# Finding the strain along [1-100] under uniaxial stress at which MnZn3 (P6_3/mmc) reaches a target density

The aim is the strain along [1-100] under uniaxial stress that brings the density of MnZn3 (P6_3/mmc) to 7.91 g/cm³, within 0.01 g/cm³. Calculations with PBEsol in VASP answer this. Runs exist for -1, 0, +1 and +2 % and for no other setting.

Starting at 0 %, the result is 7.87 g/cm³. The result is too low. It is known that stretching a crystal usually lowers its density, which points to -1 %. The run at -1 % gives 7.90 g/cm³. This lies within tolerance, so the search stops after two runs.